We seek, among 13 crystals of space group C2/m that contain chlorine, a crystal whose band gap is 1.468 eV to within 0.200 eV. Each candidate is calculated in turn using PBE in VASP 6.6.1. The mean atomic mass is already known for each candidate:

\begin{tabular}{lr}
\hline
candidate & mean atomic mass (u) \\
\hline
Y4AsClO4 & 53.00 \\
K4NaCl5 & 35.66 \\
LuTiClO3 & 51.05 \\
Sr2SiN2Cl2 & 43.18 \\
Cs2BrCl & 95.29 \\
Li2Au3Cl6 & 74.32 \\
Li2AgCl3 & 38.02 \\
Na3In2Cl5 & 47.59 \\
La4PClO4 & 68.61 \\
SiPb2N2Cl2 & 77.34 \\
Ba2SiN2Cl2 & 57.38 \\
NaAg4Cl5 & 63.17 \\
Li12IBr2Cl9 & 28.71 \\
\hline
\end{tabular}

Earlier results for crystals of space group C2/m that contain chlorine show that those with a higher mean atomic mass mostly have a smaller band gap. This guides the choice of the next candidate.

We begin with Li2AgCl3 and obtain 2.979 eV.

The result exceeds the target. We therefore choose Ba2SiN2Cl2, whose mean atomic mass is higher (57.38 u), and obtain 2.613 eV.

The value exceeds the target, so the choice moves to a higher mean atomic mass. La4PClO4 (68.61 u) gives 0.971 eV.

A straight line through the last two results puts the target at a mean atomic mass of about 65.21 u. Of the remaining candidates, NaAg4Cl5 comes nearest (63.17 u). It gives 1.362 eV.

This crystal is the one sought, and the search ends.